### A crystal with a set electron affinity among films that contain yttrium

10 films that contain yttrium are candidates. Target electron affinity: 2.817 eV, within 0.050 eV. Each is calculated in turn with PBEsol in GPAW.

From earlier calculations, the candidates have the following band gaps.

```
candidate,crystal structure,film,band gap (eV)
Y2SeC(11-20),R-3m,7.4 Å,0.732
Y3ScO6(0001),–,"10 Å, Sc at the surface",3.244
YSc2In2N5(010),Immm,7.0 Å,0.781
KY2AgO4(010),C2/m,3.4 Å,2.151
LaY2ScO6(010),–,"8 Å, Sc at the surface",2.850
YCuO2(11-20),R-3m,5.3 Å,1.649
NaLiY2Se4(010),C2/m,8.1 Å,1.976
YScInN3(110),I4mm,7.0 Å,0.899
YSc2AlN4(010),Cm,6.3 Å,1.613
Y2ScInN4(110),P4mm,11.9 Å,0.939
```

Earlier results for films that contain yttrium show that those with a larger band gap mostly have a smaller electron affinity. This guides the choice. Beginning with YSc2In2N5(010), the result is 3.217 eV. The result is too high, so YSc2AlN4(010) follows, its band gap larger at 1.613 eV. Result 2.119 eV. Linear estimate from the last two results: band gap about 1.084 eV. Closest remaining is Y2ScInN4(110), at 0.939 eV, giving 2.618 eV. That is too low, so the next candidate has a smaller band gap: YScInN3(110), with 0.899 eV. It gives 2.848 eV. That meets the target. The search ends with this crystal after four runs.